Tuning the minimum direct gap of GaBSbAs (R3m) through the biaxial strain in the (0001) plane

The question was at which biaxial strain in the (0001) plane the minimum direct gap of GaBSbAs (R3m) reached 1.37 eV, within 0.02 eV. We answered it with HSE06@PBE calculations in GPAW 26.7.0. A prior relaxation with r2SCAN supplied the crystal structures. The answer had to come from runs at 0, +0.8, +1.6 and +2.4 %. Those were the only settings allowed.

A first run at 0 % came out at 1.48 eV. The first run had used the setting at one end of the range. Its result was too high. Only settings on one side were left. The next was +0.8 %. It gave 1.37 eV. That met the tolerance. The search was over after two runs.